The question addressed here is at which strain along [001] under uniaxial stress the band gap of AlBAs2 (I2_12_12_1) reaches 0.51 eV, within 0.02 eV, and calculations with CP2K at the PBEsol level are used to answer it. The crystal structures used here had previously been relaxed with r2SCAN. It should be kept in mind that the available settings are limited to -3, -2, -1 and 0 %.

A calculation at 0 % provides the starting value of 0.82 eV. A value that is too high at the very end of the range leaves only the settings on one side to be tried, and the search accordingly moved to -1 %, where the result was 0.74 eV. A straight line through the last two runs reaches the target at about -3.9 %, and the nearest available setting, -3 %, gives 0.51 eV. This value is within the tolerance of the target, so no further runs were needed, and the search was complete after three runs.